The aim is to find the biaxial strain in the (0001) plane at which SnS2 (P6_3mc) has a density of 4.564 g/cm³, within 0.009 g/cm³. Method: PBE+D3(BJ) in the unnamed code. The search is limited to -1.6, -0.8, 0, +0.8 and +1.6 %, as runs at other settings are not possible.

Starting at 0 % gives 4.470 g/cm³. The current value is too low. It is known that stretching a crystal usually lowers its density. This points to −1.6 %, and the run there gives 4.561 g/cm³. The result lies within the tolerance, so no further run is needed.